### A search among crystals of space group Pm-3m for a crystal with a given Debye temperature

The Debye temperature of 17 crystals of space group Pm-3m is to be calculated with PBEsol in VASP, one candidate at a time, until one meets 507.20 K within 30.00 K.

The candidates and their mean nearest-neighbour distances, known from earlier calculations, are listed below.

```
candidate,mean nearest-neighbour distance (Å)
Ca3AsN,2.5504
Al8Pt3Ru5,2.5589
BaMg3S4,2.8105
Ti3AlN4,2.0906
La4SbAs3,3.1011
Li8SeO3,2.1266
Mg3BiH3,2.6423
KB6,1.8746
Cs3KF4,2.9223
Ba3SrF8,2.5684
Y3InC,2.6340
VO,1.9388
Zr4C3N,2.3213
K8Se3S,3.2390
CaPb3F8,2.4379
La4Sb3P,3.1723
Cs3NaF4,2.8962
```

For crystals of space group Pm-3m, earlier results indicate that the Debye temperature is mostly lower where the mean nearest-neighbour distance is larger, and the search made use of this.

Starting with Mg3BiH3, the calculated Debye temperature is 323.35 K. This is too low, so a crystal with a smaller mean nearest-neighbour distance comes next: Zr4C3N, whose mean nearest-neighbour distance is 2.3213 Å. It gives 730.16 K. A straight line through the last two results puts the target at a mean nearest-neighbour distance of about 2.4972 Å. Of the remaining candidates, Ca3AsN comes closest (2.5504 Å), and it gives 486.28 K. That places it within the tolerance, and the search concludes after three runs.